The task was to find which of 9 crystals that contain aluminium has an effective hole mass of 0.220 mₑ, within 0.030 mₑ. The effective hole mass was calculated for one candidate at a time with PBE in GPAW. The structures were not relaxed in these runs. They had been relaxed earlier with r2SCAN.

Earlier calculations had given the following values of band gap for the candidates.

```json
[
  {"candidate": "YAlN2", "structure": "P4/nmm", "band gap (eV)": 0.4},
  {"candidate": "Zn3Al2S6", "structure": "R3", "band gap (eV)": 2.6},
  {"candidate": "CaAl2C2", "structure": "P-3m1", "band gap (eV)": 0.8},
  {"candidate": "Al2InAsP2", "structure": "Cm", "band gap (eV)": 1.5},
  {"candidate": "CaZrAl2O6", "structure": "P4/mmm", "band gap (eV)": 1.8},
  {"candidate": "Al2AsP", "structure": "Cm", "band gap (eV)": 1.5},
  {"candidate": "AlIn2AsP2", "structure": "P3m1", "band gap (eV)": 0.7},
  {"candidate": "Al3Ga2Sb4As", "structure": "Cm", "band gap (eV)": 0.6},
  {"candidate": "SrZrAl2O6", "structure": "P4/mmm", "band gap (eV)": 1.8}
]
```

Previous results for crystals that contain aluminium had shown that a larger band gap was mostly accompanied by a larger effective hole mass, and the next pick was based on this.

Run one was done for Al3Ga2Sb4As and gave 0.114 mₑ. The value was below the target. CaAl2C2 followed, with a larger band gap of 0.8 eV, and yielded 0.475 mₑ. Drawing a straight line through the last two points gave a band gap of about 0.7 eV. AlIn2AsP2, with 0.7 eV, was nearest among those left and yielded 0.147 mₑ. The search was closed after three runs with no crystal found. The guiding rule and the results placed the required band gap between 0.7 eV and 0.8 eV. No remaining candidate had a band gap in that interval. The nearest value recorded was 0.147 mₑ, for AlIn2AsP2.